Take PtSnS4 (P-3m1). We change its biaxial strain in the (0001) plane until the band gap is 0.98 eV, within 0.02 eV. The calculations are HSE06, done in the unnamed plane-wave code. The atoms were not relaxed in these runs. That step had been done before, with PBE+D3(BJ). The catch is that runs exist for -1, 0, +1 and +2 % and for nothing in between.

At -1 %, the first run gives 1.43 eV. With the extreme setting yielding an excessive value in the first run, the remaining candidates all lie on a single side. The subsequent calculation at 0 % returns 1.24 eV. Draw a straight line through the last two runs. It hits the target at about +1.4 %. The nearest setting we can use is +1 %, and it gives 1.12 eV. A linear estimate from the last two points puts the target near +2.2 %. We run at +2 %, the closest available setting. That gives 0.99 eV. That result falls inside the tolerance. The search ends here, with four runs in total.